Finding the share of Nb replaced by Hf that sets the distance to the site's neighbours of Nb2AsP (Cm)

Worked exercise: using r2SCAN in VASP, determine the share of Nb replaced by Hf for which the distance to the site's neighbours of Nb2AsP (Cm) equals 2.6468 Å to within 0.0030 Å. We are restricted to the settings 0, 5.56, 8.33 and 16.67 %, since runs are possible at these and at no others.

Starting at 0 %, the result is 2.5892 Å. With the first run made at a limit of the range and its value too low, settings on only one side are left for consideration. 5.56 % is selected next. The result is 2.6279 Å. Drawing a straight line through the two most recent results, we expect the target near 8.3 %. We therefore run at 8.33 %, the closest setting to hand, and obtain 2.6316 Å. The straight line through the last pair of points crosses the target at about 19.7 %, so the next run is at 16.67 %, the nearest setting. It yields 2.6456 Å. This is within the tolerance, so the search stops here.